**Finding the strain along [110] under uniaxial stress that sets the volume per atom of NaSrIn2 (Heusler)**

We wish to know the strain along [110] under uniaxial stress at which the volume per atom of NaSrIn2 (Heusler) comes to 30.330 Å³, give or take 0.010 Å³. Calculations with PET-OMat-S, carried out in UPET 0.3.1, will settle the question. Only the settings -2.4, -1.6, -0.8 and 0 % can be computed. Intermediate values are not available.

Starting at -1.6 %, the result is 30.152 Å³. As the current value is too low and stretching a crystal usually gives it more volume, the search moves to 0 %. This gives 30.334 Å³. The run at 0 %, giving 30.334 Å³, satisfies the condition, and the search ends after two runs.